At what biaxial strain in the (0001) plane does Mg2Ga3InO8 (R-3m) reach a mean nearest-neighbour distance of 2.013 Å, to within 0.002 Å? Calculations with PBEsol in VASP can settle this. For this one, runs can be done at -1.6, -0.8, 0, +0.8 and +1.6 % and nowhere in between.

At 0 % the result is 2.005 Å. At this point the result is too low. The physics helps here: stretching a crystal usually moves its atoms apart. So +1.6 % is the sensible next step, and it returns 2.021 Å. A linear estimate from the last two runs says about +0.80 %. So the next run is at +0.8 %, the nearest available, giving 2.013 Å. That is within the tolerance, so the search stops here.